The question here is which pressure brings the volume per atom of ZrN (rock salt) to 12.17 Å³ within 0.02 Å³, and we address it with SevenNet-l3i5 in SevenNet 0.13.0. Runs were possible at 0, 2.5, 5 and 7.5 GPa and at no other settings, which limits the question to these points.

The first run, at 7.5 GPa, gives 11.93 Å³. The value so far was too low. Because pressure lowers the volume per atom, the next run used 5 GPa, which gave 12.04 Å³.

Drawing a straight line through the last two results places the target near 2.0 GPa. The run at 2.5 GPa, the nearest possible setting, gives 12.16 Å³. The result falls within the tolerance, which ends the search after three runs.